This record follows a search through 14 crystals that contain lutetium for a shear modulus of 18 GPa, within 2 GPa. Each candidate is calculated in turn with MACE-MPA-0, using MACE. We already have the volume per atom of every candidate from earlier calculations. These values are:

| candidate | volume per atom (Å³) |
|---|---|
| LuTl3 (Cu3Au type) | 26.4 |
| LuTaO4 (P1) | 12.8 |
| LuInCu2O4 (P-3m1) | 14.6 |
| LaLuO3 (C2/m) | 14.8 |
| Lu2O3 (P-3m1) | 12.7 |
| LuAl3 (P6_3/mmc) | 18.7 |
| Lu2ScNbO7 (Cm) | 15.5 |
| LuScAl2O6 (P3m1) | 12.1 |
| LuGa2InO6 (P-3m1) | 12.0 |
| LuTiN2 (P4/mmm) | 11.5 |
| La2LuScO6 (Pm) | 16.6 |
| LuTiTeO6 (P312) | 12.7 |
| LuNbSiGeO8 (I-4m2) | 11.6 |
| LuYSi2O7 (C2) | 13.1 |

In earlier results for crystals that contain lutetium, the shear modulus was mostly lower when the volume per atom was larger. The next candidate is chosen with this in mind.

1. Starting with Lu2O3, we obtain 55 GPa.
2. The value is too high, which points to a larger volume per atom. The next choice, Lu2ScNbO7 at 15.5 Å³, yields 38 GPa.
3. A straight line through the last two results puts the target at a volume per atom of about 18.8 Å³. Of the remaining candidates, LuAl3 comes nearest (18.7 Å³), and it gives 31 GPa.
4. Since the result exceeds the target, the next choice is LuTl3, whose volume per atom of 26.4 Å³ is larger. It yields 17 GPa.

The search therefore ends with this crystal.